For AlCo (CsCl type), we searched for the biaxial strain in the (001) plane that brings the strain normal to the plane to -1.274 %, allowing a deviation of 0.100 %, using PBE as implemented in VASP 6.6.1. Runs are available at -1.6, -0.8, +0.8 and +1.6 % and at no other settings.

A first run at -1.6 % returns 1.737 %. The value so far is too high. Since a crystal that is stretched in a plane usually gets thinner across it, the next run moved to +0.8 %, which gave -0.665 %. Following a straight line through the two most recent runs, we expect the target around +1.41 %. At +1.6 %, the nearest available setting, we obtain -1.219 %. That result lies within the tolerance, and no further runs were needed. The search took three runs in total.